At what thickness of a hydrogen-capped film with (110) faces does the ionisation energy of SiGe (zinc blende) come to 4.58 eV, within 0.02 eV? Calculations with PBE in Quantum ESPRESSO answer this. The structures used here come from an earlier relaxation with PBEsol. The available settings are limited to 3.9, 5.9, 7.8 and 9.8 Å.

The first calculation is done at 3.9 Å. It comes out at 5.00 eV. The value from the first run, made at one end of the range of settings, is too high. The remaining candidates all lie on one side of it. Taking 5.9 Å next, we get 4.72 eV. That moved toward the target without reaching it. The next run is further on, at 7.8 Å, and gives 4.59 eV. The result falls within the tolerance, so the search is finished after three runs.

The table below lists all the runs described above, in the order in which they were made.

| thickness (Å) | ionisation energy (eV) |
|---|---|
| 3.9 | 5.00 |
| 5.9 | 4.72 |
| 7.8 | 4.59 |